This entry searches 12 crystals that contain chlorine for a minimum direct gap of 2.8 eV, allowing a deviation of 0.1 eV. Each candidate is calculated separately with r2SCAN in GPAW. The crystal structures had previously been relaxed with r2SCAN+D3(BJ), and these calculations were made on the relaxed structures. As a guide, the table below gives the mean atomic mass, which is known for every candidate:

| candidate | structure | mean atomic mass (u) |
|---|---|---|
| Bi2Se2ICl | Pmn2_1 | 123 |
| Bi2IClO2 | Pmn2_1 | 102 |
| InCuCl4 | C2/m | 53 |
| LiBiSCl2 | Cmcm | 64 |
| ZrCl4 | P2/c | 47 |
| HfCl4 | P2/c | 64 |
| HCl | I4mm | 18 |
| CuBiSCl2 | Cmcm | 75 |
| CdCl2 | R-3m | 61 |
| TiCl4 | P2/c | 38 |
| AgBiSCl2 | Cmcm | 84 |
| Bi2S2ICl | Pmn2_1 | 107 |

Earlier results for crystals that contain chlorine show that those with a higher mean atomic mass mostly have a smaller minimum direct gap. This guides the choice of candidates.

For HCl, the first candidate, the calculation yields 5.9 eV.

This is too high, so a crystal with a higher mean atomic mass is taken next: CuBiSCl2, whose mean atomic mass is 75 u. It gives 0.8 eV.

According to a linear estimate, a mean atomic mass of approximately 53 u should meet the target. The nearest of the remaining crystals is InCuCl4, whose mean atomic mass is 53 u, and the calculation gives 0.9 eV.

Since the value is too low, TiCl4 is calculated next, its mean atomic mass (38 u) being lower. The result is 2.8 eV.

This crystal is the one sought, and the search concludes after four runs.